Adjusting the biaxial strain in the (0001) plane to set the density of TaN (NiAs type)

We sought the biaxial strain in the (0001) plane at which TaN (NiAs type) had a density of 15.198 g/cm³, within 0.070 g/cm³, and answered the question with r2SCAN+rVV10 in VASP. No settings other than -4.5, -3, -1.5 and 0 % could be used for the runs.

The value obtained in the first run, at 0 %, was 15.058 g/cm³. Because stretching a crystal usually lowers its density, and the value up to this point was too low, −3 % was taken as the next setting. It yielded 15.825 g/cm³. Since the results at −3 % and 0 % lay on either side of the target, −1.5 % was chosen next, between them. The value there was 15.432 g/cm³. Neither of the neighbouring settings −1.5 % and 0 % gave a result within the tolerance, although the target of 15.198 g/cm³ lay between them. Of the two, 0 % was closer, with 15.058 g/cm³. By a straight line between the results, the target corresponded to about −0.6 %.